Screening crystals of space group R3m for a set Young's modulus

Which of 11 crystals of space group R3m has a Young's modulus of 169.73 GPa, within 5.00 GPa? We calculate the Young's modulus with MACE-MPA-0+D3(BJ) in MACE 0.3.16, one candidate at a time. Here are the values of mean nearest-neighbour distance for the candidates, known from earlier calculations.

```
candidate,mean nearest-neighbour distance (Å)
SbAsTe2Se,2.8844
MgZn4S5,2.3364
Zn4TeSe3,2.4737
NbAg3Te3Se,2.6177
ZrGe2SnO6,2.0191
MgGeN2,1.8853
Bi2Te2Se,3.0227
MgCd4Te2Se3,2.6890
YSc3InN5,2.2801
Al6GaP7,2.3552
CuSiPS,2.1739
```

We can use what earlier results tell us about crystals of space group R3m. In these, the ones with a larger mean nearest-neighbour distance mostly have a lower Young's modulus, and this steers the search. Starting with NbAg3Te3Se, we find a Young's modulus of 31.40 GPa. Too low. The next candidate should have a smaller mean nearest-neighbour distance, so we pick ZrGe2SnO6, with 2.0191 Å, and get 106.02 GPa. We are too low, which points to a crystal with a smaller mean nearest-neighbour distance. With 1.8853 Å, MgGeN2 fits, and it gives 167.39 GPa. This is the crystal we were looking for.